Target: a band gap of 2.104 eV ± 0.030 eV for SnO2 (Pa-3). Runs with HSE06@PBE in GPAW vary the pressure until the target is met. These calculations use structures relaxed earlier with PBE. Runs are possible only at 0, 2, 4, 6 and 8 GPa.

At 2 GPa, the first result is 2.243 eV.

This exceeds the target, but one result cannot say which way to move. A second run at 0 GPa gives 2.100 eV.

The value falls within the tolerance. No further run is needed.